Which of 13 crystals of space group P-3m1 has a Young's modulus of 371.5 GPa, within 10.0 GPa? To find out, I calculated the Young's modulus of the candidates one at a time with SevenNet-l3i5 in SevenNet.

The following table gives the mean nearest-neighbour distance of the candidates, taken from earlier calculations.

```
candidate    mean nearest-neighbour distance (Å)
Ti3Cr3Al2C4                                 2.15
GePb2S3                                     2.89
Hf2NbO6                                     2.19
AlInCu2S4                                   2.24
TiTaNbC3                                    2.21
Fe3Co2Ni                                    2.40
TaMoN2                                      2.23
TiMoN2                                      2.15
Hf2TiC2N                                    2.25
Ba3HfTi2O9                                  2.19
Mg3SO2                                      2.28
Ca9Ge2SnO3                                  2.58
CuAu5Sn6                                    2.81
```

Earlier results for crystals of space group P-3m1 show that those with a larger mean nearest-neighbour distance mostly have a lower Young's modulus. I used this to guide the choice of candidates. Starting with TiTaNbC3, I obtained a Young's modulus of 416.2 GPa. Since this exceeds the target, I turned to a crystal with a larger mean nearest-neighbour distance, namely Hf2TiC2N (2.25 Å), and obtained 369.0 GPa. This crystal is therefore the one sought, found after two runs.